# Finding the biaxial strain in the (001) plane that gives Y2C3N6 (C2/m) the wanted maximum zone-centre phonon frequency without LO shift

We look for the biaxial strain in the (001) plane at which Y2C3N6 (C2/m) has a maximum zone-centre phonon frequency without LO shift of 2128 cm⁻¹, within 2 cm⁻¹, and run r2SCAN calculations in the unnamed code to find it. We can run the calculations only at -4.5, -3, -1.5 and 0 %.

We start at 0 % and get 2105 cm⁻¹. Our first run sits at an extreme setting, and its value comes out too low. Only settings on one side remain, so we try -1.5 % next, which gives 2116 cm⁻¹. A straight line through the last two runs reaches the target at about -3.1 %. The nearest available setting is -3 %, which gives 2127 cm⁻¹. That is within the tolerance, so no further runs are needed.